This search goes through 11 crystals that contain aluminium to find a formation energy of -1.1369 eV/atom, within 0.0600 eV/atom. We calculate the formation energy with LDA in CP2K for one crystal at a time. The table below lists the mean nearest-neighbour distance of every candidate, taken from earlier calculations.

| candidate | mean nearest-neighbour distance (Å) |
|---|---|
| AlIn2PN2 (Cm) | 2.0641 |
| AlB3N4 (Imm2) | 1.4880 |
| YAlGa3In3N8 (Pm) | 1.9856 |
| AlGaInBiSb4 (I-4) | 2.7178 |
| Al5SbAs2P2 (R3m) | 2.4088 |
| LaAl2BiO6 (P4/nbm) | 2.0026 |
| Sc2Al2GaN5 (R-3m) | 2.0973 |
| AlGa2SbAs2 (Imm2) | 2.4806 |
| AlAs (rock salt) | 2.6061 |
| AlGaAsN (P222_1) | 2.0796 |
| Y2ScAl2N5 (C2/m) | 2.0747 |

To choose among the candidates, the search uses what earlier results show for crystals that contain aluminium, namely that a larger mean nearest-neighbour distance mostly comes with a higher formation energy.

A first calculation for AlGa2SbAs2 yields -0.2745 eV/atom. This is too high, so the next candidate has a smaller mean nearest-neighbour distance: AlGaAsN, with 2.0796 Å. It gives -0.5049 eV/atom. Since the value is too high, we choose YAlGa3In3N8, with a smaller mean nearest-neighbour distance of 1.9856 Å. The calculation gives -0.7371 eV/atom. A smaller mean nearest-neighbour distance should bring the value down, so we try AlB3N4 (1.4880 Å) and find -1.1428 eV/atom. So the search ends here, with the crystal it looks for.